The question here is at which biaxial strain in the (010) plane the mean nearest-neighbour distance of TiNb5C3N3 (Cm) reaches 2.1585 Å, within 0.0010 Å. I answered it with PET-MAD-S 1.6 calculations in UPET. The calculations can only be done at -2.4, -1.6, -0.8 and 0 %.

A first run is made at 0 %. It gives 2.1710 Å.

So far the result is too high. Since stretching a crystal usually moves its atoms apart, the next setting should be -1.6 %. The run with -1.6 % gives 2.1579 Å.

The target of 2.1585 Å is met within the tolerance. The search took two runs.